## Finding a crystal with a set formation energy among crystals that contain cadmium

Target: a formation energy of -0.88 eV/atom, within 0.03 eV/atom. Candidates: 12 crystals that contain cadmium. Each is calculated in turn with r2SCAN in VASP.

Known mean atomic masses of the candidates:

| candidate | mean atomic mass (u) |
|---|---|
| Mg2CdSe2S (Imm2) | 58.50 |
| Cd2Pb6Se5S3 (Pm) | 122.44 |
| Cd2SiSnAs4 (Aem2) | 83.91 |
| ZnCdTe2 (P3m1) | 108.25 |
| Mg2ZnCdS4 (C2/m) | 44.33 |
| CaCdPd2 (Heusler) | 91.33 |
| MnCdSe2 (R3m) | 81.32 |
| CdSnSe2 (P4/mmm) | 97.27 |
| CdAg2SnSe2S2 (Ama2) | 83.62 |
| MgCd2HgS4 (P3m1) | 72.24 |
| CdPd (P4/mmm) | 109.41 |
| Cd4HgO5 (I4/m) | 73.02 |

Earlier results for crystals that contain cadmium show a trend. Those with a higher mean atomic mass mostly have a higher formation energy. This guides the choice of candidates.

1. The first candidate is ZnCdTe2. Its formation energy comes out as -0.54 eV/atom.
2. The value lies above the target. So the next candidate should have a lower mean atomic mass. Cd2SiSnAs4 is chosen, at 83.91 u. Its result is -0.18 eV/atom.
3. Cd2SiSnAs4 did not bring the result closer. The mean atomic mass is only a rough guide. Since the value is too high, Mg2ZnCdS4 follows. Its mean atomic mass of 44.33 u is lower. The calculation gives -1.16 eV/atom.
4. A linear estimate from the last two results gives a mean atomic mass of about 55.64 u. The closest remaining candidate is Mg2CdSe2S, with 58.50 u. Its result is -1.27 eV/atom.
5. Against expectation, Mg2CdSe2S moved the result away from the target. The mean atomic mass does not explain everything. Since the value is too low, CdAg2SnSe2S2 follows. Its mean atomic mass of 83.62 u is higher. The calculation gives -0.33 eV/atom.
6. A straight line through the last two results puts the target at a mean atomic mass of about 68.92 u. Among those left, MgCd2HgS4 comes nearest, at 72.24 u. It gives -0.86 eV/atom.

The condition is fulfilled by this crystal. No further candidates are examined.